Screening of crystals that contain indium for a target shear modulus

I wanted to find out which of 9 crystals that contain indium had a shear modulus of 30.80 GPa, within 2.00 GPa. The candidates were calculated one at a time with PBE in the unnamed code. From earlier calculations, the formation energy of every candidate was already known. These values are listed below.

| candidate | formation energy (eV/atom) |
|---|---|
| ScAl2InN4 (P3m1) | −0.9505 |
| GaInO3 (P6_3/mmc) | −1.6877 |
| Sc4InN5 (R-3m) | −1.4310 |
| Al3In3SbAs2P3 (Pm) | −0.3291 |
| In4AsP3 (I2_12_12_1) | −0.2391 |
| YAlInN3 (P3m1) | −0.6725 |
| GaIn2Sb2P (P3m1) | −0.1353 |
| Sc6In2CN (Fm-3m) | −0.9232 |
| ScAlIn2N4 (P-42m) | −0.6267 |

Earlier results for crystals that contain indium showed that those with a higher formation energy mostly had a lower shear modulus, and this was used to guide the choice of candidates.

1. The first candidate was Sc6In2CN, with a calculated shear modulus of 82.27 GPa.
2. Since the result was above the target, I moved to a higher formation energy and took GaIn2Sb2P (−0.1353 eV/atom). This gave 24.24 GPa.
3. The last two results, joined by a straight line, pointed to a formation energy of about −0.2244 eV/atom. The next candidate was therefore In4AsP3, with −0.2391 eV/atom, and it gave 29.63 GPa.

The result was within the tolerance, so this crystal was the one looked for.